### A search among crystals of space group Amm2 for a chosen volume per atom

I searched 12 crystals of space group Amm2 for a volume per atom of 18.06 Å³, allowing 0.20 Å³. The calculations were made with PBE in VASP 6.6.1, one candidate after another. The table below lists the mean atomic mass of each candidate, which was known beforehand:

```
candidate	mean atomic mass (u)
Ba2Sr2RuMoO8	55
BaCaRu2O6	48
Ti2TaCo3Ge3	75
Ba3HfTi2O9	55
Sr2TiPbO6	53
NiPtGe	109
TiCoMo	68
HfNbSi4	64
Al5FeNi	36
SiGe6Pb	84
CaMgTi4O8	27
DyAlFe	82
```

To choose the next candidate, I relied on earlier results for crystals of space group Amm2: those with a higher mean atomic mass mostly show a larger volume per atom.

Starting with Sr2TiPbO6, I obtained a volume per atom of 14.47 Å³. To bring the value up, the next crystal needed a higher mean atomic mass. I took TiCoMo, with 68 u, and the result was 14.57 Å³. Since this falls short of the target, I turned to a crystal with a higher mean atomic mass, namely SiGe6Pb (84 u), and obtained 25.58 Å³. On a straight line through the two latest results, the target corresponds to a mean atomic mass of about 73 u. Among the remaining crystals, Ti2TaCo3Ge3 is closest at 75 u. It gave 13.93 Å³. From a linear estimate through the last two results, a mean atomic mass of about 78 u would be needed. The nearest candidate left was DyAlFe, at 82 u, giving 18.01 Å³. The search can stop here, as this crystal matches the target value, 18.06 Å³.